The task is to find the biaxial strain in the (001) plane at which SrSbSe2F (P4/nmm) has an in-plane stress of 2.6 GPa, within 0.3 GPa. Calculations with revPBE+D3(BJ) in CP2K provide the answer. Only the settings -2.4, -1.2, +1.2 and +2.4 % are available for runs.

A first calculation at +1.2 % gives 1.3 GPa.

So far the result is too low. We know that more stretching needs more tensile stress. This tells us which side to search, and the next run uses +2.4 %, which gives 2.4 GPa.

That meets the target within the tolerance. The search ends here, after two runs.